For Sr3TiMoO7 (I4mm), I searched for the biaxial strain in the (100) plane that gives a volume per atom of 13.819 Å³ within 0.030 Å³, using PBE in Quantum ESPRESSO. There are no runs outside 0, +1, +2 and +3 %, so intermediate settings cannot be checked.

Starting at 0 % gives 13.425 Å³. The value so far is too low. Since stretching a crystal usually gives it more volume, the next setting to try is +1 %, which gives 13.617 Å³. From a linear estimate the target lies at about +2.1 %, so next is +2 %, the closest available. It gives 13.818 Å³. The target was 13.819 Å³, and this result is within the tolerance, which ends the search.